Out of 12 crystals that contain silver, which one has a maximum zone-centre phonon frequency without LO shift of 197 cm⁻¹ within 10 cm⁻¹? Candidates are calculated one at a time with PBE+D3 in CP2K to answer this. Earlier calculations already give the volume per atom for every candidate, as listed here:

| candidate | volume per atom (Å³) |
|---|---|
| Ag2Se (Pn-3m) | 30.17 |
| Ba2Ag2AsP (P-6m2) | 27.10 |
| Ba2Ag2BiP (P-6m2) | 30.33 |
| LaAg (CsCl type) | 27.70 |
| Li3Ag (Fm-3m) | 15.44 |
| AgI (P4/nmm) | 31.74 |
| AgInTe2 (I-42d) | 33.95 |
| Ag2PbAsI (P3m1) | 27.92 |
| LiAg (CsCl type) | 14.87 |
| LiAlAg2 (Heusler) | 15.18 |
| AgBr (rock salt) | 24.06 |
| KCuAgI3 (Pmm2) | 34.27 |

Since earlier results for crystals that contain silver show that a larger volume per atom mostly comes with a lower maximum zone-centre phonon frequency without LO shift, that relation is used to decide which candidate to try.

1. Ba2Ag2BiP was calculated first and gives a maximum zone-centre phonon frequency without LO shift of 159 cm⁻¹.
2. That is too low, so the next candidate should have a volume per atom that is smaller: Ag2PbAsI, with 27.92 Å³. It gives 185 cm⁻¹.
3. Drawing a straight line through the two most recent results suggests a volume per atom near 26.81 Å³, so the next candidate is Ba2Ag2AsP, with 27.10 Å³, which yields 196 cm⁻¹.

Since this meets the target value 197 cm⁻¹, the search is finished.